# Copper-doped crystals with a chosen substitution energy

Using GPAW with PBE, the substitution energy is calculated for one of 10 copper-doped crystals after another, until one comes within 0.050 eV of 1.420 eV. For each candidate, the distance to the site's neighbours is known from earlier calculations:

| candidate | crystal structure | defect | mean distance to neighbours (Å) |
|---|---|---|---|
| NaAlGe | P4/nmm | Cu-doped, cell of 24 atoms | 2.4668 |
| CaH2 | Pnma | Cu-doped, cell of 24 atoms | 2.2543 |
| CoNi3Si8 | Pmmm | Cu-doped, cell of 24 atoms | 2.4094 |
| NiSbS | P2_13 | Cu-doped, cell of 24 atoms | 2.5541 |
| NbSiAs | P4/nmm | Cu-doped, cell of 24 atoms | 2.5655 |
| CoSi2 | fluorite | Cu-doped, cell of 24 atoms | 2.4096 |
| SnPb2S3 | P2_1/m | Cu-doped, cell of 24 atoms | 2.7981 |
| Co3NiSi8 | Pmmm | Cu-doped, cell of 24 atoms | 2.4009 |
| LiAg2 | P-3m1 | Cu-doped, cell of 27 atoms | 2.8047 |
| ZnCd3Te3Se | R3m | Cu-doped, cell of 32 atoms | 2.6058 |

As a guide, earlier results show that copper-doped crystals with a larger distance to the site's neighbours mostly have a lower substitution energy. The first candidate is Cu-doped CaH2, and its substitution energy comes out as 3.136 eV. That is above the target. Next comes Cu-doped ZnCd3Te3Se, with a larger distance to the site's neighbours of 2.6058 Å, and it gives 1.074 eV. Drawing a straight line through the two latest results, the target should lie near a distance to the site's neighbours of 2.5468 Å. The closest remaining candidate is Cu-doped NiSbS (2.5541 Å), which yields 0.667 eV. Against the rule of thumb, Cu-doped NiSbS ends up further from the target. Clearly the distance to the site's neighbours is not the only thing that matters here, so the search continues. To bring the value up, a crystal with a smaller distance to the site's neighbours is needed. Cu-doped Co3NiSi8, with a distance to the site's neighbours of 2.4009 Å, gives 1.659 eV. A linear estimate from the last two results points to a distance to the site's neighbours of about 2.4378 Å. Cu-doped CoSi2, at 2.4096 Å, is the nearest of those left, and its result is 1.409 eV. This crystal is within the tolerance, and the search is complete.